Finding the thickness of a film with (0001) faces for a set mean nearest-neighbour distance in WMo2 (CdI2 type)

The search varies the thickness of a film with (0001) faces until the mean nearest-neighbour distance of WMo2 (CdI2 type) matches 2.679 Å within 0.002 Å, using EAM in LAMMPS. Runs are possible at 5.4, 8.2, 10.9 and 13.6 Å only.

The initial setting is 5.4 Å, and the result is 2.651 Å. The first result, from a setting at the end of the range, lies below the target. The remaining settings all lie on one side, and the search picks 8.2 Å from them. This run returns 2.668 Å.

The last step moved the right way but not far enough, so the next run goes further, to 10.9 Å. It gives 2.678 Å. This meets the target of 2.679 Å within the tolerance, so no further run follows.